The target is a minimum direct gap of 1.451 eV, with a tolerance of 0.100 eV, and the candidates are 11 crystals of space group Imm2. Their minimum direct gap is calculated one by one with rSCAN in VASP 6.6.1. Before these calculations, the structures were relaxed with a different method, PBE. Each candidate's mean atomic mass is known from the outset and is listed below.

| candidate | mean atomic mass (u) |
|---|---|
| Al2Ga3As5 | 63.8 |
| Al3Ga2As2P3 | 46.3 |
| Al3In2Sb4As | 87.3 |
| Al3Ga2Sb4As | 78.2 |
| NaSe2N | 48.7 |
| Si2SnC3 | 35.2 |
| MgZn4Te4Se | 87.5 |
| AlGa2Sb2As | 80.8 |
| AlIn4AsP4 | 68.5 |
| NaNO2 | 17.2 |
| Mg3ZnO4 | 25.3 |

For crystals of space group Imm2, it is known from earlier results that the mean atomic mass and the minimum direct gap mostly move in opposite directions: those with a higher mean atomic mass tend to have a smaller minimum direct gap. This served as a guide in choosing. As a starting point, Al3In2Sb4As is calculated, giving a minimum direct gap of 0.710 eV. With the result too low, AlIn4AsP4 is chosen next for its lower mean atomic mass of 68.5 u. It gives 0.978 eV. The last two results define a straight line that reaches the target at a mean atomic mass of about 35.3 u. Of the candidates not yet calculated, Si2SnC3 (35.2 u) is closest, and its result is 1.486 eV. The search is complete with Si2SnC3, which reaches 1.486 eV and so meets the target of 1.451 eV after three runs.